The question addressed was at what strain along [001] under uniaxial stress the effective electron mass of RuO4 (C2/c) would be 2.288 mₑ, with a tolerance of 0.009 mₑ. It was answered by a series of r2SCAN+D3(BJ) calculations in VASP 6.6.1. Runs were possible only at the following settings: -1.6, -0.8, 0, +0.8 and +1.6 %.

The initial setting was 0 %, for which 2.365 mₑ was obtained. This was higher than the target. A single result did not show in which direction to move, so the calculation was repeated at +1.6 %, which gave 2.464 mₑ. The last two results, joined by a straight line, pointed to roughly -1.24 %. Since -1.6 % was the nearest available setting, the run was made there, giving 2.283 mₑ. This value satisfied the tolerance set for the target, and the search finished after three runs in total.